Using MACE with MACE-MPA-0, we search for the share of N replaced by C that brings the lattice parameter a of NbN (WC type) to 2.957 Å within 0.005 Å. Runs can be carried out only at 0, 25, 50, 75 and 100 %, with no intermediate settings.

The search begins at 50 %, with a result of 3.006 Å.

This is too high, and one run does not show which direction lowers it. A second run at 0 % gives 2.958 Å.

This value falls inside the tolerance, which concludes the search.